Searching films with (010) faces that contain molybdenum for a target work function

This search goes through 13 films with (010) faces that contain molybdenum looking for a work function of 4.842 eV within 0.010 eV. The work function of each candidate comes from a separate PBEsol calculation in Quantum ESPRESSO.

For reference, the candidates and their mean nearest-neighbour distances from earlier calculations are:

| candidate | crystal structure | film | mean nearest-neighbour distance (Å) |
|---|---|---|---|
| WMo(010) | Cmme | 6.7 Å | 2.656 |
| TaW2Mo(010) | – | 9 Å, Mo at the surface | 2.679 |
| TiNbMo2(010) | – | 9 Å, Nb at the surface | 2.645 |
| W3Mo2(010) | Fmmm | 6.7 Å | 2.663 |
| Ta2WMo2(010) | Fmmm | 6.8 Å | 2.700 |
| TiMoSi2(010) | P2_1/m | 8.0 Å | 2.459 |
| NbMo5(010) | Cmmm | 6.7 Å | 2.668 |
| Ta2W2Mo(010) | Cm | 6.7 Å | 2.701 |
| W2Mo(010) | Fmmm | 8.9 Å | 2.662 |
| NbWMo2(010) | Cmmm | 4.5 Å | 2.562 |
| TiMo2(010) | P2_1/m | 11.0 Å | 2.618 |
| TiCuMo2(010) | – | 9 Å, Cu at the surface | 2.544 |
| WMo2(010) | Fmmm | 6.7 Å | 2.656 |

Earlier results for films with (010) faces that contain molybdenum show that those with a larger mean nearest-neighbour distance mostly have a larger work function. This guides which candidate to try next.

The first candidate is TiNbMo2(010), and its work function comes out at 4.769 eV. That is too low, so we move to a crystal with a larger mean nearest-neighbour distance: TaW2Mo(010), at 2.679 Å. It gives 4.664 eV. This did not go as the rule of thumb suggested: TaW2Mo(010) took us further from the target, so there is more to it than the mean nearest-neighbour distance. We need to go up, so we try Ta2W2Mo(010), whose mean nearest-neighbour distance of 2.701 Å is larger. The calculation gives 4.845 eV. That matches 4.842 eV within the tolerance, so this crystal is the one, found after three runs.